Among 10 crystals of three elements, we look for one that reaches a density of 5.779 g/cm³, within 0.300 g/cm³, calculating each candidate with MACE-MPA-0 in MACE.

For every candidate, we already know the mean atomic mass, listed here:

| candidate | structure | mean atomic mass (u) |
|---|---|---|
| MgSiAs2 | I-42d | 50.6 |
| Si3Ge5Pb2 | I-4m2 | 86.2 |
| TaAlRu2 | P4/mmm | 102.5 |
| BaAl2Ga2 | Imm2 | 66.1 |
| CrNi2B3 | Amm2 | 33.6 |
| WSnO5 | Pmm2 | 54.6 |
| Li7AgO4 | P-43m | 18.4 |
| MnCrSe2 | P-3m1 | 66.2 |
| TmInAu2 | Heusler | 169.4 |
| MnNiTe2 | P-3m1 | 92.2 |

Earlier results for crystals of three elements guide the search. In these crystals, the density is mostly higher when the mean atomic mass is higher.

1. A first calculation for TaAlRu2 yields 11.472 g/cm³.
2. Since the value is too high, we choose Li7AgO4, with a lower mean atomic mass of 18.4 u. The calculation gives 3.150 g/cm³.
3. A linear estimate from the last two results points to a mean atomic mass near 45.0 u. The closest remaining candidate is MgSiAs2 (50.6 u), which yields 3.492 g/cm³.
4. A higher mean atomic mass should raise the value, so we try Si3Ge5Pb2 (86.2 u) and find 5.668 g/cm³.

With this result, the search has found the crystal it needs.